This search covers 15 crystals that contain titanium. The target is a formation energy of -0.835 eV/atom, within 0.100 eV/atom. We run PBE in ABINIT 10.8.3 for one candidate at a time. Earlier calculations provide one more number per candidate, the mean nearest-neighbour distance. See the table.

| candidate | structure | mean nearest-neighbour distance (Å) |
|---|---|---|
| Ti2CrN3 | P-3m1 | 2.0958 |
| ZrTi3C4 | Pm-3m | 2.2225 |
| Ba2HfTiO6 | P4/mmm | 2.1888 |
| TiO2 | P6_222 | 1.8180 |
| Sr2HfTiO6 | Amm2 | 2.0785 |
| HfTiO4 | P-4m2 | 1.9804 |
| HfTi2SnO8 | P3m1 | 1.8437 |
| BaTiO3 | cubic perovskite | 2.1818 |
| SrCaTi2O6 | Amm2 | 1.9950 |
| Ba2TiSnO6 | Fm-3m | 2.1848 |
| TiGe | zinc blende | 2.5332 |
| TiCu | P4/nmm | 2.6058 |
| TiAl2Ru3 | P-3m1 | 2.6023 |
| TiTaAl9W | Fmm2 | 2.6951 |
| TiNF | half-Heusler | 2.1332 |

We use a trend from earlier results. In crystals that contain titanium, a larger mean nearest-neighbour distance usually comes with a higher formation energy.

For Sr2HfTiO6, the first candidate, the formation energy is -3.212 eV/atom. Too low. We move to a larger mean nearest-neighbour distance and choose TiCu, whose mean nearest-neighbour distance is 2.6058 Å. The result is -0.159 eV/atom. From the last two points, a straight line suggests a mean nearest-neighbour distance near 2.4890 Å. We take TiGe, which has 2.5332 Å. The result is 0.425 eV/atom. Against the rule of thumb, TiGe moves us away from the target. The mean nearest-neighbour distance is clearly not all that counts. The search continues. Being above the target, the result calls for a smaller mean nearest-neighbour distance. The next candidate, ZrTi3C4 at 2.2225 Å, gives -0.836 eV/atom. This value is close enough to -0.835 eV/atom. We have found our crystal.